### Finding a crystal with a set bulk modulus among crystals that contain bismuth

This part of the report searches 10 crystals that contain bismuth for one with a bulk modulus of 81.05 GPa, within 1.00 GPa, and the bulk modulus of each candidate is calculated in turn with MACE-MPA-0 in MACE 0.3.16. The following table summarises the formation energy of each candidate as known from earlier calculations.

| candidate | structure | formation energy (eV/atom) |
|---|---|---|
| AlGaBiSb | R3m | −0.06 |
| Cd2Ag3BiO6 | C2/m | −0.83 |
| AlGa3Bi3P | Pmm2 | −0.04 |
| AgAuBi2 | Immm | 0.05 |
| Li4Fe4BiAs3 | P4mm | −0.32 |
| Be2GeSnBi4 | I-4 | 0.23 |
| Zn2AgBiO4 | Pmc2_1 | −0.96 |
| LiCuBi2O6 | R32 | −1.13 |
| LiCuBi2S6 | R3 | −0.19 |
| NaZr2BiO6 | R3 | −2.72 |

Previous results for crystals that contain bismuth reveal a tendency for a higher formation energy to accompany a lower bulk modulus, and the candidates were chosen with this in mind.

The first candidate is Be2GeSnBi4, whose bulk modulus comes out as 42.62 GPa. Because the last result is too low, LiCuBi2O6 was taken next, as its formation energy of −1.13 eV/atom is lower, and the calculation gives 80.39 GPa. This value is sufficiently close to the target, so this crystal is the one the search was aiming for.